**Finding the biaxial strain in the (001) plane at which NaMnO2 (P-1) reaches a target density**

Which biaxial strain in the (001) plane gives NaMnO2 (P-1) a density of 4.292 g/cm³, to within 0.010 g/cm³? This is determined by calculations with MACE-MPA-0+D3(BJ) in MACE. Calculations are limited to -3, -2, -1 and 0 %.

A first calculation at 0 % yields 4.091 g/cm³. Stretching a crystal usually lowers its density. With the value too low, -1 % is the next setting, and it yields 4.155 g/cm³. A straight line through the last two runs reaches the target at about -3.1 %. The nearest available setting is -3 %, which gives 4.292 g/cm³. This matches the target within tolerance. Three runs in total.